For Cu4BiAs3S4 (Pm), the biaxial strain in the (001) plane is varied until the mean nearest-neighbour distance reaches 2.285 Å within 0.001 Å. Each run is a PBEsol calculation in VASP. At present, the runs are limited to -1.6, -0.8, 0, +0.8 and +1.6 %.

Starting at 0 % gives a value of 2.290 Å.

So far the result is too high, and stretching a crystal usually moves its atoms apart. This points to -1.6 % as the next setting. It gives 2.279 Å.

Drawing a straight line through the last two results puts the target near -0.73 %. The closest setting on offer, -0.8 %, gives 2.284 Å.

That result is close enough to 2.285 Å, and the search stops after three runs.